Runs with PBE in the unnamed plane-wave code are to find the isotropic strain at which the band gap of Cs3Bi (Fm-3m) is 0.20 eV, within 0.02 eV. Settings other than -4.56, -2.88, -1.85 and 0 % cannot be run.

The first setting, −2.88 %, gives 0.44 eV. Too high, and the direction is not yet known, so a second run at −1.85 %: 0.35 eV. A straight line through the last two runs reaches the target near −0.1 %. The nearest available setting is 0 %, which gives 0.21 eV. The target of 0.20 eV is met within tolerance, so the search stops here.